Searching crystals of three elements for a chosen band gap

Which of 8 crystals of three elements has a band gap of 4.690 eV, within 0.200 eV? We calculate the band gap with SCAN in VASP, one candidate at a time. For the structure relaxation, PBEsol was used, which is not the method behind the values shown here.

The table below lists the mean atomic mass of each candidate, which is already known.

```json
[
  {"candidate": "ZrGeO4", "structure": "P-4m2", "mean atomic mass (u)": 38},
  {"candidate": "In3As2P", "structure": "P3m1", "mean atomic mass (u)": 88},
  {"candidate": "NbV3O8", "structure": "C2/m", "mean atomic mass (u)": 31},
  {"candidate": "MgZn3O4", "structure": "Amm2", "mean atomic mass (u)": 36},
  {"candidate": "TiSi2O6", "structure": "C222", "mean atomic mass (u)": 22},
  {"candidate": "LuVIn", "structure": "Fmm2", "mean atomic mass (u)": 114},
  {"candidate": "NaScO2", "structure": "R-3m", "mean atomic mass (u)": 25},
  {"candidate": "GaIn3N4", "structure": "Cm", "mean atomic mass (u)": 59}
]
```

The choice of candidate is guided by earlier results for crystals of three elements, in which a higher mean atomic mass mostly came with a smaller band gap. The first candidate is LuVIn, with a band gap of 0.000 eV. The value falls short of the target, so we go to a lower mean atomic mass. For MgZn3O4 (mean atomic mass 36 u), the result is 1.681 eV. Since the result is below the target, we look for a lower mean atomic mass. TiSi2O6, at 22 u, gives 4.713 eV. The search ends here, as this crystal matches what we were looking for.